At what strain along [111] under uniaxial stress does the uniaxial stress of SrGe2PbO6 (Fm-3m) come to -5.79 GPa, within 0.50 GPa? Calculations with LDA in SIESTA 5.4.2 will settle this. We should keep in mind that runs can only be made at the following settings: -1.5, -0.75, +0.75 and +1.5 %.

The first run, at +0.75 %, gives 2.59 GPa.

The value so far is too high. Since more stretching needs more tensile stress, the next setting should lie on the side this indicates, and so we take -0.75 %, which gives -2.87 GPa.

If we draw a straight line through the last two points, it meets the target near -1.55 %. We take -1.5 %, the closest setting we have, and obtain -5.77 GPa.

With this the target of -5.79 GPa is reached within the tolerance, and the search ends after three runs.